This section follows a search among 13 crystals of three elements for a band gap of 2.9 eV, within 0.1 eV, in which the candidates are calculated one at a time with SCAN in VASP 6.6.1. Before these calculations were made, the structures had been relaxed with a different method, PBEsol.

The table below lists the mean atomic mass, already known, for each of the candidates.

| candidate | mean atomic mass (u) |
|---|---|
| ZrNbN2 (P4/mmm) | 53.04 |
| In6WO12 (R-3) | 56.04 |
| TiSn3O8 (P3m1) | 44.33 |
| Al2GaN3 (P3m1) | 27.62 |
| Al3InN4 (Pm-3m) | 31.47 |
| SmNiO3 (cubic perovskite) | 51.41 |
| WMo2N3 (P-6m2) | 69.63 |
| Al3InN4 (I4/mmm) | 31.47 |
| CoCuRu (P3m1) | 74.52 |
| Fe6CoNi (Amm2) | 56.59 |
| PbTiO3 (cubic perovskite) | 60.61 |
| FeNiB (Ima2) | 41.78 |
| YNbO4 (P2/c) | 40.97 |

Earlier results for crystals of three elements show that those with a higher mean atomic mass mostly have a smaller band gap. This guides the choice among the candidates.

We begin with YNbO4, for which the calculation gives 3.8 eV. Since the result exceeds the target, we turn to a higher mean atomic mass and take SmNiO3, with 51.41 u, which gives 0.0 eV. Joining the last two results by a straight line suggests a mean atomic mass of about 43.44 u for the target. Among the crystals not yet calculated, TiSn3O8, with 44.33 u, lies nearest, and its result is 3.0 eV. The value lies within the tolerance, so this is the crystal the search was meant to find.